Exercise: matching a density within a set of crystals of space group R-3

We are given 12 crystals of space group R-3 and need one with a density of 6.13 g/cm³, to within 0.10 g/cm³. Candidates are calculated one by one using PBE in VASP. The candidates, with their known mean atomic mass, are:

| candidate | mean atomic mass (u) |
|---|---|
| HfTeH2O6 | 40 |
| TlSbO3 | 75 |
| SnPbBi2O6 | 84 |
| NaSbO3 | 39 |
| V2Te3 | 97 |
| Sc2AlFeO6 | 27 |
| CdHgC2O6 | 43 |
| BaPtF6 | 56 |
| In7CCl12 | 62 |
| Li8WO6 | 22 |
| ZnSiO3 | 28 |
| CrNiC2O6 | 23 |

Earlier results for crystals of space group R-3 show that those with a higher mean atomic mass mostly have a higher density. This guides the choice of the next candidate. A first calculation on NaSbO3 returns 4.70 g/cm³. As the value falls short of the target, the next candidate should have a higher mean atomic mass. This is In7CCl12, at 62 u, which gives 3.76 g/cm³. Here the rule of thumb fails: In7CCl12 lies further from the target, so more than mean atomic mass matters. The search proceeds. As the value falls short of the target, the next candidate should have a higher mean atomic mass. This is V2Te3, at 97 u, which gives 6.44 g/cm³. The last two results, joined by a straight line, point to a mean atomic mass of about 93 u. Nearest among those left is SnPbBi2O6 (84 u), which yields 8.18 g/cm³. Against the rule of thumb, the result for SnPbBi2O6 moved away from the target, so mean atomic mass is not all that counts. The search continues. To bring the value down, TlSbO3 is calculated (mean atomic mass 75 u, lower): 6.15 g/cm³. This is the crystal we were looking for, so the search ends.